### Finding a crystal with a given Grüneisen parameter among crystals of space group P-4m2 that contain sulfur

Which of 15 crystals of space group P-4m2 that contain sulfur has a Grüneisen parameter of 0.558, within 0.030? The Grüneisen parameter is calculated for one candidate at a time, with PET-OMAD-S in UPET.

The bulk modulus of every candidate is known from earlier calculations. Here they are.

| candidate | bulk modulus (GPa) |
|---|---|
| MgZnS2 | 64.96 |
| ZnHgS2 | 67.29 |
| ZnBeS2 | 84.03 |
| MgHgS2 | 57.00 |
| Zn2SO | 101.40 |
| Cd3HgS4 | 59.82 |
| Hf2SiGeS2 | 134.25 |
| Be2SeS | 83.62 |
| Be2TeS | 72.00 |
| Zn4Se3S | 65.18 |
| Zn2SeS | 69.32 |
| Cd4Se3S | 53.28 |
| ZnCd2HgS4 | 63.28 |
| ZnCd3S4 | 63.80 |
| Cd2SeS | 54.97 |

Earlier results for crystals of space group P-4m2 that contain sulfur help here. In these, the Grüneisen parameter is mostly larger when the bulk modulus is higher.

Start with Zn4Se3S. The result is 0.786.

This is too high, so we need a lower bulk modulus. Cd4Se3S has 53.28 GPa. Its result is 0.387.

Draw a straight line through the last two results. It meets the target at a bulk modulus of about 58.38 GPa. So we try MgHgS2, whose bulk modulus is 57.00 GPa. It gives 0.310.

The result for MgHgS2 moved away from the target. This goes against the rule of thumb. So the bulk modulus is not all that counts. The search goes on. A higher bulk modulus should raise the result. Candidate MgZnS2 (64.96 GPa) gives 0.550.

This crystal matches the target. The search ends.